**Locating a target elastic constant C13 among crystals of space group R3m**

The aim was to find which of 10 crystals of space group R3m has an elastic constant C13 of 28 GPa to within 5 GPa. Candidates were calculated one after another with UPET at the PET-OMat-S level.

Earlier calculations provide the volume per atom for every candidate. These values are given below.

```
candidate,volume per atom (Å³)
Mg3Cd2TeS4,26.1
VInC2,14.1
Al2NiCu4,12.6
Si3Sn5,30.1
SiGe2Pb,27.3
SrZrPd2P2,21.3
Ga5As4P,23.2
HfVCN,10.6
TaVWC2,11.6
In4AsP2N,24.5
```

The choice of the next candidate was based on earlier results for crystals of space group R3m, according to which a larger volume per atom is mostly accompanied by a lower elastic constant C13.

The calculation for TaVWC2, chosen as the first candidate, yielded 192 GPa. This result is too high, so a crystal with a larger volume per atom was chosen next: SiGe2Pb, whose volume per atom is 27.3 Å³. It gave 29 GPa. Agreement within the tolerance was thereby obtained, and the search among the crystals was ended after two runs.